Calculations with LDA, performed in CP2K, are used to locate the strain along [1-100] under uniaxial stress at which La2O3 (P-3m1) has a uniaxial stress of -1.615 GPa, within 0.200 GPa. Within this study, a crystal can be computed at -1.5, -0.75, +0.75 and +1.5 % only.

An initial run is made at +0.75 %, and it gives 0.770 GPa. It is well established that more stretching needs more tensile stress. As the current result was too high, the setting -1.5 % was the sensible next choice, and it returned -1.676 GPa.

With this result inside the tolerance, the search is complete after two runs. Interpolation suggests that the precise value of -1.615 GPa lies at around -1.444 %.